# Which biaxial strain in the (010) plane brings TiSi (Cmmm) to the wanted maximum zone-centre phonon frequency without LO shift?

Our target is a maximum zone-centre phonon frequency without LO shift of 363 cm⁻¹ for TiSi (Cmmm), within 1 cm⁻¹. We vary the biaxial strain in the (010) plane and calculate each setting with PBE in CP2K. We restrict the search to -1, -0.5, 0, +0.5 and +1 %, since the setup allows runs at these settings only.

We begin with a run at 0 %, which gives 352 cm⁻¹. Too low so far. To learn which way to go, we add a run at +1 %, which gives 343 cm⁻¹.

The last two runs define a straight line that meets the target at roughly −1.22 %. We take −1 %, the nearest available setting, and obtain 363 cm⁻¹. This is within the tolerance, so the search ends.